# Finding a target work function among films with (110) faces that contain silicon

We looked for a crystal among 15 films with (110) faces that contain silicon whose work function is 4.98 eV, within 0.06 eV, calculating one candidate at a time using PBEsol in Quantum ESPRESSO 7.5. For reference, here is the mean nearest-neighbour distance of every candidate, taken from previous calculations.

```
candidate         crystal structure                    film  mean nearest-neighbour distance (Å)
ZrTiSi2Ge2(110)                F222                   6.5 Å                               2.5145
HfTiSi2Ge2(110)                F222                   6.5 Å                               2.4843
NiPtSiGe(110)                  P4mm                   7.1 Å                               2.3580
TiNbSi4(110)                   F222                   4.1 Å                               2.4848
ZrV2Pt2Si(110)                    –  8 Å, Zr at the surface                               2.4829
TiWSi2Ge2(110)                 F222                   4.1 Å                               2.4687
ZrSi(110)                      Cmcm                  13.9 Å                               2.5594
VPtSi(110)                        –  8 Å, Si at the surface                               2.4384
SrSi2(110)                 I4_1/amd                   7.8 Å                               2.5864
LaNi2SiGe(110)                 I4mm                   4.1 Å                               2.3699
CoNiSi2(110)                 P4/mmm                   5.9 Å                               2.3408
CoSi2(110)                 fluorite                   9.4 Å                               2.2847
Ti3Co2NiSi3(110)               Amm2                   3.5 Å                               2.3236
Si(110)                    I4_1/amd                   6.7 Å                               2.4322
CoNiSiGe(110)                  Pmm2                   6.7 Å                               2.3199
```

For films with (110) faces that contain silicon, previous calculations suggest a simple rule: where the mean nearest-neighbour distance is larger, the work function is mostly smaller. The next candidate is picked accordingly. A first calculation for CoNiSi2(110) yields a work function of 4.91 eV. The result lies below the target. We therefore moved to a smaller mean nearest-neighbour distance and tried Ti3Co2NiSi3(110) (2.3236 Å), which gives 3.85 eV. With Ti3Co2NiSi3(110) the value went the wrong way, contrary to the rule of thumb. Clearly the mean nearest-neighbour distance does not decide everything, and the search goes on. Since the value is too low, the next candidate should have a smaller mean nearest-neighbour distance. That is CoSi2(110), at 2.2847 Å, and it yields 4.98 eV. CoSi2(110) meets the target with 4.98 eV, after three runs.